Using r2SCAN in GPAW, we determine the biaxial strain in the (001) plane at which ZrHfO4 (P-4m2) attains a mean nearest-neighbour distance of 2.055 Å, to within 0.002 Å. We compute this quantity only at -1.6, -0.8, 0, +0.8 and +1.6 %.

We start at 0 % and obtain 2.065 Å. Because stretching a crystal usually moves its atoms apart and the present value is too high, we choose -0.8 % as the next setting. It gives 2.056 Å. The result meets the tolerance, and no further runs are needed.